The question is which shear strain between [0001] and [11-20] brings the mean nearest-neighbour distance of AlAgAu (R3m) to 2.7154 Å, within 0.0020 Å. Each run uses PBE in SIESTA 5.4.2. Available settings for runs: 0, +1.2, +2.4 and +3.6 %, and none in between.

At 0 %, the result is 2.7214 Å.

The first run used the extreme setting and gave a value that is too high, so only settings on one side remain. The next is +1.2 %, which gives 2.7100 Å.

No available setting hits 2.7154 Å. The results for the neighbours 0 % and +1.2 % bracket it without either falling within tolerance. The best is +1.2 % at 2.7100 Å. Linear interpolation estimates about +0.6 %.